At which strain along [110] under uniaxial stress does the volume per atom of ZrO2 (P4_2/nmc) come to 11.312 Å³, within 0.010 Å³? PBEsol calculations in VASP were used to find out. Runs were restricted to 0, +1, +2 and +3 %.

At 0 %, the initial run yielded 11.099 Å³. It was known that stretching a crystal usually gives it more volume. As the current value was too low, the search moved to +2 %, which gave 11.237 Å³.

By linear estimate from the two latest runs, the target lay near +3.1 %. The next run used +3 % and gave 11.310 Å³. This satisfied the target value, 11.312 Å³, within the tolerance. The search was stopped after three runs.